# Tuning the volume per atom of KAgBr2 (P-3m1) by pressure

At which pressure does the volume per atom of KAgBr2 (P-3m1) reach 27.54 Å³, within 0.10 Å³? Calculations with r2SCAN in GPAW 26.7.0 answer this. Calculations can be done at 0, 1, 2 and 3 GPa and at no other setting.

The first run, at 0 GPa, gives 29.28 Å³.
It is known that pressure lowers the volume per atom. With the current value too high, the search continues at 2 GPa, which yields 27.52 Å³.
This is within the tolerance, and the search ends.
Interpolation between the runs places an exact value of 27.54 Å³ at about 1.98 GPa.